This section determines the strain along [0001] under uniaxial stress for which CoPdSO (R3m) has a uniaxial stress of 8.004 GPa, with a tolerance of 0.900 GPa. The calculations were done with UPET 0.3.1 at the PET-OMat-S level. Only the settings -2.4, -1.2, +1.2 and +2.4 % can be run.

A first calculation at +1.2 % yields 4.319 GPa. More stretching needs more tensile stress, and the value so far is too low. The next run accordingly uses +2.4 % and yields 8.382 GPa. This meets the target of 8.004 GPa within the tolerance, and the search stops here.